Using MACE-MPA-0 in MACE, we look for the biaxial strain in the (001) plane at which HfTiO4 (C2/m) has an in-plane stress of −2.751 GPa, give or take 0.600 GPa. The available settings are -2.4, -1.2, +1.2 and +2.4 %. Calculations at any other setting cannot be requested.

At +1.2 %, the first calculation gives 2.753 GPa. The next run uses −1.2 %. It was chosen because the value so far is too high and because more stretching needs more tensile stress. The result is −2.911 GPa. With that, the target is reached within the tolerance and the workflow stops. From interpolation between the runs, the setting for exactly −2.751 GPa is about −1.13 %.